## Selecting from crystals that contain caesium by minimum direct gap

The question is which of 13 crystals that contain caesium comes within 0.2 eV of a minimum direct gap of 3.3 eV. Calculations with HSEsol in the unnamed code check one candidate at a time. Structure relaxation precedes these calculations and uses PBE. The mean atomic mass of every candidate is already known:

```
candidate,mean atomic mass (u)
CsKPtBr3Cl3 (R3m),79
CsLiZnF4 (P4/mmm),40
CsCu2I3 (Cmcm),107
Cs2SnI6 (Fm-3m),127
Cs2PtCl6 (Fm-3m),75
CsScMo2O8 (P-3m1),41
CsS2O6 (R-3m),33
CsLiCdF4 (P4/mmm),47
Cs2SnCl6 (Fm-3m),66
CsPbBr3 (cubic perovskite),116
CsCaLiF4 (P4/mmm),37
Cs2SnBr6 (Fm-3m),96
CsCu2Cl3 (Cmcm),61
```

Earlier results on crystals that contain caesium guide the selection. Where the mean atomic mass is higher, the minimum direct gap is mostly smaller.

The candidate CsPbBr3 goes first and gives 2.4 eV. Since the value is too low, we choose CsCu2I3, whose mean atomic mass is lower at 107 u. Its result is 3.3 eV. This crystal meets the target of 3.3 eV. The search ends after two runs.